# Which of the crystals with the rock-salt structure has the wanted minimum direct gap

Question: which of 11 crystals with the rock-salt structure has a minimum direct gap of 7.023 eV, within 0.300 eV? The minimum direct gap is calculated with G0W0@PBEsol in VASP 6.6.1, one candidate at a time. Relaxation of the structures was done earlier with r2SCAN, not with the method used here. Below, the mean atomic mass of each candidate, known in advance.

| candidate | mean atomic mass (u) |
|---|---|
| BaS | 84.70 |
| PbS | 119.63 |
| CsF | 75.95 |
| YN | 51.46 |
| LiF | 12.97 |
| PbTe | 167.40 |
| KBr | 59.50 |
| PbSe | 143.09 |
| RbBr | 82.69 |
| BaTe | 132.47 |
| NaBr | 51.45 |

The choice is guided by earlier results for crystals with the rock-salt structure: a higher mean atomic mass has mostly come with a smaller minimum direct gap. Starting with PbSe, the calculated minimum direct gap is 0.718 eV. To go up, the next choice is CsF, whose mean atomic mass of 75.95 u is lower. It gives 8.672 eV. Linear estimate: a mean atomic mass of about 89.87 u. Nearest remaining candidate BaS (84.70 u), result 3.622 eV. Since the result falls short of the target, the next candidate is chosen with a lower mean atomic mass. This is RbBr, with a mean atomic mass of 82.69 u, and its calculation yields 6.822 eV. This crystal fits the target, so the search stops here.